## Search among crystals that contain niobium for a target transverse speed of sound

Search over 14 crystals that contain niobium for a transverse speed of sound of 3.377 km/s, to within 0.090 km/s. Calculations: LDA in VASP 6.6.1, one crystal at a time.

Mean nearest-neighbour distance for each candidate, from earlier calculations:

```
candidate  structure  mean nearest-neighbour distance (Å)
NbN        rock salt                                 2.18
Ta2NbN3          R32                                 2.20
NbV        CsCl type                                 2.69
NbAlRu2       P4/mmm                                 2.63
NbAs          I4_1md                                 2.59
K2TaNbS6      P4/mmm                                 2.58
HfNbN2        P4/mmm                                 2.20
TaNbB2O8       I-4m2                                 1.55
TiNbSi2         Pmmm                                 2.57
NaNbSeS        P-6m2                                 2.59
NbMo2         I4/mmm                                 2.72
NbN           I4_1md                                 2.20
NbAlPb2O6     P4/mmm                                 2.06
NbGe       rock salt                                 2.58
```

Past results for crystals that contain niobium: where the mean nearest-neighbour distance is larger, the transverse speed of sound is mostly lower. Choosing candidates on that basis.

Began with NbGe and got 2.782 km/s.

Too low, so next a crystal with a smaller mean nearest-neighbour distance: Ta2NbN3 (mean nearest-neighbour distance 2.20 Å), which gives 4.405 km/s.

Linear estimate from the last two results: target near a mean nearest-neighbour distance of 2.44 Å. Closest remaining candidate is TiNbSi2 (2.57 Å). Result: 3.418 km/s.

This is the crystal sought (target 3.377 km/s). Search stopped after three runs.